TiSi3C4 (P3m1): steering its band gap with the strain along [11-20] under uniaxial stress

For TiSi3C4 (P3m1), the goal is a band gap of 0.383 eV, with a tolerance of 0.010 eV. The setting to vary is the strain along [11-20] under uniaxial stress, and each run is a GFN1-xTB calculation in tblite. The available runs cover -4.5, -3, -1.5 and 0 % and nothing in between.

We start at -1.5 % and obtain 0.564 eV. The result lies above the target, and one run cannot tell whether to raise or lower the setting. A second run at -3 % probes this and gives 0.473 eV. A linear estimate based on the last two runs lands at about -4.5 %, so the next run uses -4.5 %, the nearest available setting. It gives 0.376 eV. The value meets the target of 0.383 eV within the tolerance. The search is complete after three runs.